The aim was to identify the biaxial strain in the (111) plane at which TaC (rock salt) has a density of 14.460 g/cm³, within 0.030 g/cm³. To this end, PET-OMat-S calculations were carried out with UPET. The available settings are restricted to -3.6, -2.4, -1.2 and 0 %.

At 0 %, a value of 14.279 g/cm³ was obtained. The value obtained so far was too low. Since stretching a crystal usually lowers its density, the search moved to -2.4 %, which gave 14.669 g/cm³. Linear estimation from the last two runs gives approximately -1.1 %. The calculation was therefore performed at -1.2 %, the nearest setting available, and gave 14.463 g/cm³. The deviation from the target of 14.460 g/cm³ is smaller than the tolerance, and the search was stopped at this point.

All runs described above are listed in the following table in the order in which they were performed.

<table>
<tr><th>strain (%)</th><th>density (g/cm³)</th></tr>
<tr><td>0</td><td>14.279</td></tr>
<tr><td>-2.4</td><td>14.669</td></tr>
<tr><td>-1.2</td><td>14.463</td></tr>
</table>